**Screening crystals of space group P3m1 that contain molybdenum for a given mean nearest-neighbour distance**

The goal is a crystal with a mean nearest-neighbour distance of 2.6631 Å. A deviation of up to 0.0200 Å is accepted. There are 15 crystals of space group P3m1 that contain molybdenum to choose from. We calculate them one by one with PBEsol in VASP. The mean atomic mass of each candidate is already known. The table lists it.

```
candidate	mean atomic mass (u)
MoSnPbC	108
HfTi2MoN4	53
NbMoN	68
MnMoAsP	64
AlMoN2	38
TiRuMo2N4	50
CrWMo2N4	60
Ti3Mo3Si2C4	45
FeMoSbP	76
CoNiMo	71
HfMoN	96
IrMo3	120
Nb2Mo2CN3	54
ZrTa2MoC2	96
Co2NiMo2Si4	53
```

The choice follows a trend seen in earlier results for crystals of space group P3m1 that contain molybdenum. Those with a higher mean atomic mass mostly have a larger mean nearest-neighbour distance. For ZrTa2MoC2, the first candidate, the mean nearest-neighbour distance is 2.1759 Å. This is too low. So a crystal with a higher mean atomic mass is next: IrMo3, with a mean atomic mass of 120 u. It gives 2.7312 Å. From the last two results, a linear estimate gives a mean atomic mass of about 117 u. Among the remaining crystals, MoSnPbC is nearest, at 108 u. The calculation gives 2.2444 Å. The search ended without a match. The results so far and the search rule place the wanted crystal at a mean atomic mass between 108 u and 120 u. No untried candidate falls in that range. The closest result was that of IrMo3, at 2.7312 Å.